Search over pressure for the density of Ga2Tl2Se3S (P3m1)

For Ga2Tl2Se3S (P3m1), the pressure giving a density of 6.82 g/cm³, within 0.01 g/cm³, was sought. The runs used LDA in CP2K. Runs were available for 0, 0.5, 1 and 1.5 GPa, and only for these.

The first run, at 1.5 GPa, gave 6.90 g/cm³. It is known that pressure raises the density. With the value too high, 1 GPa was chosen next and gave 6.82 g/cm³. The result lay within the tolerance of the target, so no further runs were made.